**Matching a target effective hole mass within a set of crystals of three elements**

Which of 8 crystals of three elements has an effective hole mass of 1.53 mₑ, within 0.06 mₑ? We calculate the effective hole mass with vdW-DF-C09 in SIESTA 5.4.2, one candidate after another.

Earlier calculations give the band gap of each candidate, as the following table lists.

```
candidate	band gap (eV)
LiLaBr4 (R-3m)	1.940
WMo3S8 (Pmm2)	0.723
Zn2HgTe3 (I-4m2)	0.427
Ge4Se3S (Pm)	0.581
W4Te5S3 (Cm)	0.558
Si3GeO8 (C2/m)	3.377
HfPtSi (half-Heusler)	1.323
Cd3TeSe2 (I-4m2)	0.480
```

The choice follows a trend from earlier results for crystals of three elements: where the band gap is larger, the effective hole mass is mostly larger as well.

Our first calculation, for Ge4Se3S, gives an effective hole mass of 0.39 mₑ.

To bring the result up, we take a crystal with a larger band gap, namely LiLaBr4 at 1.940 eV. Its result is 1.55 mₑ.

This gives 1.55 mₑ for LiLaBr4, close enough to 1.53 mₑ, and two runs complete the search.